# Dependence of the lattice parameter a of CaH2 (fluorite) on pressure

The pressure at which the lattice parameter a of CaH2 (fluorite) reaches 5.22 Å, within 0.01 Å, is sought by calculations with PBEsol in VASP. Calculations can be carried out at 0, 1.5, 3 and 4.5 GPa and at no other settings.

The first run, at 3 GPa, gives 5.26 Å.

Because pressure usually shortens the lattice parameters, and the value so far is too high, the search was moved to 4.5 GPa. A value of 5.22 Å was found.

This lies within the tolerance of the target, and the search is stopped here.